### A target formation energy among crystals that contain hafnium

The question now is which of 13 crystals that contain hafnium has a formation energy of -3.330 eV/atom, to within 0.100 eV/atom. I calculate the formation energy with PBE in VASP, one candidate at a time. For each candidate the mean nearest-neighbour distance is already available from earlier calculations. I list them here.

<table>
<tr><th>candidate</th><th>mean nearest-neighbour distance (Å)</th></tr>
<tr><td>MgHfO3 (R3c)</td><td>2.0437</td></tr>
<tr><td>HfTi6N7 (C2/m)</td><td>2.1127</td></tr>
<tr><td>HfRu5 (F-43m)</td><td>2.6819</td></tr>
<tr><td>HfAl2PbO6 (Imm2)</td><td>1.9801</td></tr>
<tr><td>Hf3NbO8 (I-42m)</td><td>2.0376</td></tr>
<tr><td>BaSrHf2O6 (Cmcm)</td><td>2.2215</td></tr>
<tr><td>Zr3Hf2NbN6 (P3m1)</td><td>2.2590</td></tr>
<tr><td>BaSrHfTiO6 (Amm2)</td><td>2.1139</td></tr>
<tr><td>Ba2Hf3PbO9 (P4/mmm)</td><td>2.2604</td></tr>
<tr><td>Hf2Ge2PI (P4mm)</td><td>2.7355</td></tr>
<tr><td>HfSnSe4 (Cmmm)</td><td>2.6679</td></tr>
<tr><td>ZrHfPb2O6 (I4/m)</td><td>2.2091</td></tr>
<tr><td>Hf2TiMoO8 (P2/m)</td><td>2.0259</td></tr>
</table>

Earlier results for crystals that contain hafnium show that those with a larger mean nearest-neighbour distance mostly have a higher formation energy. I use this to guide my choice. I start with Ba2Hf3PbO9, whose formation energy comes out at -3.106 eV/atom. That is too high, so I turn to a crystal with a smaller mean nearest-neighbour distance: BaSrHf2O6, at 2.2215 Å. It gives -3.397 eV/atom. That meets the target -3.330 eV/atom within the tolerance, so the search ends with this crystal.